# Which of the films with (010) faces has the wanted electron affinity

Using HSE06@PBE in GPAW 26.7.0, we calculate the electron affinity of 11 films with (010) faces one by one until one reaches 3.64 eV, within 0.08 eV. The crystal structures were relaxed beforehand with PBEsol, a different method from the one used for the values here.

Values of the band gap for all candidates, known from earlier calculations, are given here.

| candidate | crystal structure | film | band gap (eV) |
|---|---|---|---|
| GaInS3(010) | Cc | 6.7 Å | 2.7 |
| Ga3AsP2(010) | Imm2 | 17.5 Å | 1.5 |
| MgSiP2(010) | Pna2_1 | 4.0 Å | 2.4 |
| AlIn2P3(010) | Cc | 6.1 Å | 1.2 |
| ZnBeTeS(010) | Cm | 9.7 Å | 2.8 |
| MgCd2Te3(010) | Imm2 | 13.7 Å | 2.3 |
| Al2GaP3(010) | – | 12 Å, P at the surface | 2.0 |
| Ge3TeSeS(010) | Cm | 7.9 Å | 1.2 |
| PbSO3(010) | P2_1/m | 5.3 Å | 4.4 |
| AlHO2(010) | Pnma | 7.1 Å | 5.7 |
| PtI2(010) | P2_1/c | 12.8 Å | 1.0 |

To choose among the candidates, we use what earlier results for films with (010) faces show: a larger band gap mostly comes with a smaller electron affinity.

The search starts with Ge3TeSeS(010), which gives 3.83 eV. Since the result lies above the target, we turn to a crystal with a larger band gap. This is Ga3AsP2(010), at 1.5 eV, and it gives 4.01 eV. Contrary to the rule of thumb, Ga3AsP2(010) takes the value further from the target. Clearly the band gap is not the only factor, and we go on. Since the result lies above the target, we turn to a crystal with a larger band gap. This is MgCd2Te3(010), at 2.3 eV, and it gives 3.60 eV. The search ends with this crystal, after three runs.